**A scan over the biaxial strain in the (0001) plane to reach a wanted in-plane stress for HfSnSe3S (P3m1)**

Using VASP with PBE+D3(BJ), we search for the biaxial strain in the (0001) plane at which HfSnSe3S (P3m1) has an in-plane stress of -5.067 GPa, to within 0.400 GPa. Runs can be done at -3, -1.5, +1.5 and +3 %, but not at any setting in between or beyond.

The first run, at -1.5 %, gives -2.271 GPa.

The current result is too high. Given that more stretching needs more tensile stress, the setting -3 % is the sensible next step, and it yields -4.820 GPa.

This lies within the tolerance, and we stop here after two runs.